**Finding the pressure that gives Zn2HgTe2Se (P3m1) the volume per atom we want**

Which pressure gives Zn2HgTe2Se (P3m1) a volume per atom of 26.795 Å³, to within 0.200 Å³? We find out by calculating with PBEsol in VASP. We can only run calculations at 0, 2, 4 and 6 GPa, so those are the settings we have to work with.

We begin with 0 GPa, which gives 28.253 Å³.

Right now we are too high. Here the physics helps: pressure lowers the volume per atom. That points us to 4 GPa, which gives 26.354 Å³.

Now the target sits between the results at 0 GPa and 4 GPa, so we run 2 GPa, which lies between them, and get 27.213 Å³.

The target of 26.795 Å³ falls between the results for 2 GPa and 4 GPa, two neighbouring settings, but neither result lands within the tolerance. The closer one is 2 GPa, at 27.213 Å³. If we draw a straight line between the two results, it reaches 26.795 Å³ at about 3.0 GPa.